A search of films that contain silicon for a given work function

The target is a work function of 4.835 eV, within 0.030 eV. The candidates are 14 films that contain silicon. They are calculated one after the other with PBE in the unnamed code.

We start from earlier calculations of the mean nearest-neighbour distance. The table gives it for every candidate.

```
candidate,crystal structure,film,mean nearest-neighbour distance (Å)
Si2Ge3Sn6Pb(100),C2,19.9 Å,2.680
NbReSi(10-10),P-62m,6.0 Å,2.531
Ti2SiGe(110),P2/m,4.5 Å,2.656
LaIrSi3(100),I4mm,4.3 Å,2.542
PdPtSi(10-10),P-62m,22.4 Å,2.442
NiMoSi(110),half-Heusler,9.9 Å,2.377
NiIrSi2(010),Pmc2_1,6.0 Å,2.299
ZrHf2NbSi4(010),–,"11 Å, Nb at the surface",2.559
TiVSi4(010),Amm2,5.2 Å,2.476
Ta3Nb2Si10(0001),–,"11 Å, Nb at the surface",2.585
HfVSi4(010),Amm2,8.9 Å,2.490
Ni3IrSi2Ge2(100),I4mm,9.3 Å,2.366
NiSi2(110),fluorite,17.3 Å,2.329
BaSi2(11-20),CdI2 type,8.2 Å,2.762
```

For films that contain silicon, mean nearest-neighbour distance and work function mostly move in opposite directions in earlier results. A larger mean nearest-neighbour distance thus points to a smaller work function. This rule is limited to films that contain silicon.

1. For the first candidate, NiMoSi(110), the work function is 4.760 eV.
2. The result is below the target, so we pick a crystal with a smaller mean nearest-neighbour distance. This is Ni3IrSi2Ge2(100), with 2.366 Å. It yields 4.772 eV.
3. Too low. Next comes NiSi2(110), whose mean nearest-neighbour distance is smaller at 2.329 Å. Its result is 4.649 eV.
4. With NiSi2(110), the value went the wrong way. The mean nearest-neighbour distance alone does not decide the outcome. We go on. Since the result is too low, the next choice is NiIrSi2(010), with a smaller mean nearest-neighbour distance of 2.299 Å. The calculation gives 4.806 eV.

This crystal meets the target. No further candidates are needed.